I search 9 films that contain manganese for a net spin moment per atom of 1.2 μB, within 0.1 μB, calculating each candidate in turn with r2SCAN in VASP. The crystal structures used here had been relaxed beforehand with PBEsol.

For each candidate, the density of states near the Fermi level from earlier calculations is:

```
candidate,crystal structure,film,DOS within 0.2 eV of the Fermi level (states/eV per atom)
Mn3Ge(0001),P6_3/mmc,4.1 Å,1.0
MnGaCo2(110),Heusler,8.0 Å,0.7
MnS2(001),Pa-3,5.4 Å,0.2
CaMn2P2(11-20),P-3m1,5.6 Å,0.5
MnFeNiPd(110),P4mm,5.7 Å,0.6
Ba2TiMnSe6(10-10),P-3m1,12.0 Å,0.2
MnFeSi4(110),–,"8 Å, Mn at the surface",0.5
LiMnAs(100),P4/nmm,7.6 Å,0.6
Mn3Fe4(0001),R-3m,5.6 Å,0.8
```

Among films that contain manganese, a higher density of states near the Fermi level has mostly gone with a larger net spin moment per atom in earlier results, and this guides my choice.

I start with Mn3Ge(0001), which gives 2.1 μB. Too high, so I move to a lower density of states near the Fermi level and pick Mn3Fe4(0001) (0.8 states/eV per atom). The result is 3.1 μB. The result for Mn3Fe4(0001) moved away from the target, against the rule of thumb, so the density of states near the Fermi level is not all that counts. I continue the search. Because the last value is too high, MnS2(001) is chosen next for its lower density of states near the Fermi level of 0.2 states/eV per atom, yielding 1.0 μB. Too low, so I move to a higher density of states near the Fermi level and pick CaMn2P2(11-20) (0.5 states/eV per atom). The result is 1.2 μB. With this crystal the search is complete after four runs.